A crystal among crystals of space group Cm that contain sulfur with the target band gap

The question was which of these 8 crystals of space group Cm that contain sulfur reaches a band gap of 2.9 eV, give or take 0.1 eV. I worked through them one by one with GLLB-SC in GPAW. All structures had been relaxed with r2SCAN first, and I used them as they were.

Here are the candidates with their mean atomic mass, which I had beforehand:

```
candidate   mean atomic mass (u)
Zn4TeSeS2                   66.5
Cd6TeSe4S                   95.8
Mg6Se5S                     47.7
ZnCd5S6                     68.3
Cd3Te2S                    104.1
Pb6Te3SeS2                 147.4
Zn2TeS                      72.6
HfSnS3O                     68.2
```

For crystals of space group Cm that contain sulfur, previous results suggest that a higher mean atomic mass tends to mean a smaller band gap, and I picked candidates accordingly.

I began with Cd6TeSe4S and found a band gap of 1.1 eV.

That was too low. I tried Zn4TeSeS2 next, with a mean atomic mass of 66.5 u, which is lower, and found 1.7 eV.

Too low. Next I took Mg6Se5S, whose mean atomic mass is lower (47.7 u), and got 5.1 eV.

After three runs, I have to stop the search without a match. Going by the results so far and the rule I used to pick candidates, the crystal we want should have a mean atomic mass between 47.7 u and 66.5 u, but none of the candidates I haven't tried yet falls in that range. The closest I got was Zn4TeSeS2's, at 1.7 eV.